### C (diamond): finding the right thickness of a hydrogen-capped film with (110) faces for a target minimum direct gap

Looking for the thickness of a hydrogen-capped film with (110) faces that puts the minimum direct gap of C (diamond) at 4.2 eV to within 0.1 eV, using PBE0@PBE calculations in GPAW 26.7.0. Before these calculations, all structures had been relaxed with PBEsol. The available settings are limited to 3.8, 5, 6.3 and 7.5 Å, and the answer must be sought among these.

First run at 7.5 Å: 3.6 eV.

First run was at the edge of the available settings, and the value fell short. That leaves only settings on one side to try. Running 5 Å next: 3.8 eV.

The last step helped but didn't reach the target. Next, 3.8 Å, with 4.2 eV.

That is within the tolerance, so the search stops here after three runs.